**How the biaxial strain in the (001) plane can bring TiRu (CsCl type) to a wanted mean nearest-neighbour distance**

Using VASP with PBE+rVV10L, runs at several settings were made to find the biaxial strain in the (001) plane at which the mean nearest-neighbour distance of TiRu (CsCl type) is 2.6537 Å, within 0.0009 Å. Only the settings -0.5, 0, +0.5 and +1 % were available for the runs.

At 0 %, the first calculation gives 2.6592 Å.

Physics gives a clear hint here: stretching a crystal usually moves its atoms apart. With the value too high, the next setting to try was −0.5 %, and it produced 2.6533 Å. That is within the tolerance, so this run concluded the search.